We search among 10 films with (10-10) faces for one with a surface energy of 2.199 J/m² within 0.080 J/m², computing one candidate after the other with PET-OMat-S in UPET.

We start from the mean nearest-neighbour distance of the candidates, which earlier calculations provide and the following table shows.

| candidate | crystal structure | film | mean nearest-neighbour distance (Å) |
|---|---|---|---|
| Al3Ga3Sb3As2P(10-10) | P31m | 18.8 Å | 2.50 |
| NbCo3(10-10) | P6_3/mmc | 9.0 Å | 2.44 |
| GaP(10-10) | wurtzite | 6.7 Å | 2.32 |
| RhB(10-10) | NiAs type | 11.6 Å | 2.07 |
| YSc2N3(10-10) | P-3m1 | 8.5 Å | 2.11 |
| MgTe(10-10) | wurtzite | 4.0 Å | 2.74 |
| HfAl2(10-10) | P6_3/mmc | 13.5 Å | 2.74 |
| Hf2AlN(10-10) | P6_3/mmc | 13.7 Å | 2.38 |
| HfN(10-10) | NiAs type | 8.2 Å | 2.22 |
| Mg2PtSi(10-10) | P6_3/mmc | 11.0 Å | 2.58 |

For films with (10-10) faces, earlier results link a larger mean nearest-neighbour distance mostly to a lower surface energy. We pick candidates with this in mind. We start with MgTe(10-10), which gives 0.248 J/m². The value lies below the target, so the next candidate has a smaller mean nearest-neighbour distance: HfN(10-10) at 2.22 Å, giving 1.531 J/m². That is too low, so we take a crystal with a smaller mean nearest-neighbour distance: RhB(10-10), with 2.07 Å. It gives 2.221 J/m². With this the target 2.199 J/m² is reached, and this crystal is our answer. The search uses three runs.